Using Quantum ESPRESSO with LDA, we go through 8 films with (111) faces, one at a time, to find a minimum direct gap of 0.55 eV within 0.10 eV. Here is the mean nearest-neighbour distance of each candidate, as found in earlier calculations.

| candidate | crystal structure | film | mean nearest-neighbour distance (Å) |
|---|---|---|---|
| Ag2O(111) | – | 8 Å, O at the surface | 2.0205 |
| Cu2O(111) | Pn-3m | 12.1 Å | 1.8070 |
| PbF2(111) | fluorite | 17.0 Å | 2.4539 |
| Ag6SeO2(111) | – | 8 Å, Se at the surface | 2.0928 |
| K2Se(111) | antifluorite | 17.2 Å | 3.2183 |
| Ag6SO2(111) | – | 8 Å, S at the surface | 2.0686 |
| Cs2TeCl6(111) | Fm-3m | 11.6 Å | 2.7521 |
| CaF2(111) | fluorite | 9.2 Å | 2.2943 |

In earlier results for films with (111) faces, mean nearest-neighbour distance and minimum direct gap mostly rise together: a larger mean nearest-neighbour distance tends to mean a larger minimum direct gap.

Our first calculation is for CaF2(111), and it gives a minimum direct gap of 7.08 eV.

That is too high, so the next candidate should have a smaller mean nearest-neighbour distance: Cu2O(111), with 1.8070 Å. It gives 0.59 eV.

This is close enough, so the search ends with this crystal after two runs.